A work function of 4.795 eV, within 0.070 eV, is looked for among 16 films that contain silicon. Candidates are calculated singly with PBEsol in VASP 6.6.1.

For reference, mean nearest-neighbour distance is listed below for all candidates, taken from calculations made earlier.

```
candidate         crystal structure                     film  mean nearest-neighbour distance (Å)
ZrTiSi4(001)                      –   8 Å, Zr at the surface                                 2.55
TiSi2(100)                     Cmcm                    7.0 Å                                 2.47
Y2AlSi2Sn(010)                 C2/m                    4.2 Å                                 2.67
Hf3NiPd3Si2(001)                  –  11 Å, Ni at the surface                                 2.50
NiPdSiGe(100)                Pmn2_1                    6.7 Å                                 2.31
YbSi(001)                      Cmcm                   15.3 Å                                 2.71
TiPtSi2(100)                 Pmn2_1                    8.1 Å                                 2.49
SiC(11-20)                NiAs type                    5.7 Å                                 1.87
WMoSi4(010)                    Cmmm                   15.6 Å                                 2.56
SrAl2Si2(10-11)               P-3m1                    6.5 Å                                 2.58
LaTiSi2(100)                 Pmn2_1                    9.3 Å                                 2.59
CoSi2(311)                 fluorite                    6.4 Å                                 2.28
PdPtSi(10-10)                 P-62m                    5.6 Å                                 2.39
TaWSi4(100)                    Cmmm                    6.9 Å                                 2.57
Si7C(100)                      C2/m                    3.7 Å                                 2.17
IrSi(100)                      Pnma                    8.3 Å                                 2.38
```

For films that contain silicon, earlier results indicate that the work function is mostly smaller when the mean nearest-neighbour distance is larger. This trend was applied when selecting candidates.

A first calculation for Y2AlSi2Sn(010) yields 3.349 eV.

Since the value is too low, a smaller mean nearest-neighbour distance is looked for. CoSi2(311) (2.28 Å) is chosen and gives 4.809 eV.

The target of 4.795 eV is met within the tolerance, so this crystal is the one that was looked for.